Finding the pressure that gives Mg2Sn (antifluorite) the wanted lattice parameter a

Which pressure gives Mg2Sn (antifluorite) a lattice parameter a of 6.682 Å, within 0.005 Å? Calculations with PBEsol in VASP settle this. Only 0, 0.5, 1 and 1.5 GPa are available as settings for the runs.

We start at 0 GPa and get 6.742 Å. So far the result is too high. We know that pressure usually shortens the lattice parameters, so the next run uses 0.5 GPa and gives 6.717 Å. The linear estimate from the last two runs points to about 1.20 GPa, so we run the nearest setting, 1 GPa, and get 6.693 Å. The direction is right but the step falls short. A run at 1.5 GPa gives 6.670 Å. No setting reaches 6.682 Å within the tolerance. The target lies between the results for 1 GPa and 1.5 GPa, but neither comes close enough. The closest is 1 GPa, with 6.693 Å. A straight line between the two results reaches 6.682 Å at about 1.24 GPa.